### Zn2BeTe3 (Imm2): finding the share of Zn replaced by Cd that gives the wanted volume per atom

For Zn2BeTe3 (Imm2), which share of Zn replaced by Cd gives a volume per atom of 28.590 Å³? A result within 0.200 Å³ counts. We find out with PBEsol in the unnamed plane-wave code. Only a fixed set of settings can be run: 0, 25, 50, 75 and 100 %.

Our first setting is 100 %. It gives 29.561 Å³.

The first run sat at one end of the settings, and the value was too high. There is nowhere to go but the other way. So the next run uses 75 %, which gives 28.581 Å³.

Good, that is within the tolerance. No more runs are needed.

An interpolation between the runs puts exactly 28.590 Å³ at roughly 75.2 %.